The question is which of 9 crystals that contain arsenic has a density of 4.883 g/cm³, to within 0.090 g/cm³. The density is calculated for one candidate at a time with PBEsol in Quantum ESPRESSO. For guidance, the known mean atomic mass of each candidate:

```json
[
  {"candidate": "In2BAs3", "structure": "P3m1", "mean atomic mass (u)": 77.5},
  {"candidate": "Mg2AsI", "structure": "R3m", "mean atomic mass (u)": 62.6},
  {"candidate": "HfAs", "structure": "P6_3/mmc", "mean atomic mass (u)": 126.7},
  {"candidate": "AlGa6Sb3As4", "structure": "R3m", "mean atomic mass (u)": 79.3},
  {"candidate": "Al5GaAs3P3", "structure": "P3m1", "mean atomic mass (u)": 43.5},
  {"candidate": "AlGa2SbAs2", "structure": "I-4m2", "mean atomic mass (u)": 73.0},
  {"candidate": "AlGa2Sb2As", "structure": "C222_1", "mean atomic mass (u)": 80.8},
  {"candidate": "Ca3AsP", "structure": "Pmm2", "mean atomic mass (u)": 45.2},
  {"candidate": "In3SbAs2", "structure": "I-4m2", "mean atomic mass (u)": 102.7}
]
```

Earlier results for crystals that contain arsenic show that those with a higher mean atomic mass mostly have a higher density, which guides the choice here.

The first candidate is AlGa6Sb3As4, and its density comes out as 5.233 g/cm³. Above target, hence a candidate with a lower mean atomic mass: In2BAs3, with 77.5 u, giving 5.547 g/cm³. The result for In2BAs3 moved away from the target, against the rule of thumb, so mean atomic mass is not all that counts. The search goes on. Since that is too high, Mg2AsI is run next for its lower mean atomic mass (62.6 u). It gives 3.333 g/cm³. On a straight line through the last two results, the target would lie at a mean atomic mass of roughly 73.0 u. Among the remaining candidates AlGa2SbAs2 comes closest, with 73.0 u. It gives 4.929 g/cm³. This is the crystal we were looking for, so the search stops here.